The task is to identify which of 10 crystals of space group Cm has a formation energy of −0.81 eV/atom, within 0.08 eV/atom. The formation energy is calculated for one candidate at a time with r2SCAN in VASP.

The following table summarises the mean nearest-neighbour distance of the candidates, taken from earlier calculations.

| candidate | mean nearest-neighbour distance (Å) |
|---|---|
| ZrHfSN2 | 2.2170 |
| Si3GeSn2 | 2.4533 |
| Hf7TiC5 | 2.2204 |
| Zn4TeSeS2 | 2.3943 |
| Al3GaIn2As6 | 2.4793 |
| TaNb2W3C5 | 2.1205 |
| MgZnSiO4 | 1.7315 |
| Cd6SeS5 | 2.5558 |
| SiGe11 | 2.4377 |
| PtGeSb2TeSe4 | 2.5725 |

Within crystals of space group Cm, earlier results show a higher formation energy for most of those with a larger mean nearest-neighbour distance. This serves as a guide in choosing among the candidates. The search begins with Al3GaIn2As6. Its formation energy is calculated as −0.50 eV/atom. Since the result exceeds the target, the next candidate should have a smaller mean nearest-neighbour distance. This is Zn4TeSeS2 (2.3943 Å), which gives −0.79 eV/atom. This crystal matches the target of −0.81 eV/atom within the tolerance. The search ends after two runs.